For Y2C3N6 (C2/m), the biaxial strain in the (001) plane was sought at which the minimum optical phonon frequency equalled 107.4 cm⁻¹ to within 0.7 cm⁻¹. The minimum optical phonon frequency was calculated with r2SCAN using the unnamed plane-wave code. Only the settings -2.4, -1.2, 0, +1.2 and +2.4 % were accessible to the calculations.

The search began at 0 %, where the result was 110.5 cm⁻¹. Being too high, the result called for a second run, since one run alone did not indicate the direction. At +2.4 %, the value was 103.0 cm⁻¹. A linear estimate from the last two runs placed the target near +1.0 %. The run was made at the closest available setting, +1.2 %, and gave 107.0 cm⁻¹. As this was within the tolerance, the search stopped at that point.